MACE-MPA-0 calculations in MACE 0.3.16 locate the pressure that gives Zn4PbSe5 (I4/mmm) a lattice parameter a of 3.962 Å, within 0.005 Å. The setup permits calculations at 0, 1.5, 3 and 4.5 GPa and at no other settings.

A first calculation at 0 GPa returns 3.998 Å.

The current result is too high, and pressure usually shortens the lattice parameters. The search therefore tries 1.5 GPa next and obtains 3.962 Å.

This lies within the tolerance around the target of 3.962 Å, so the search stops after two runs.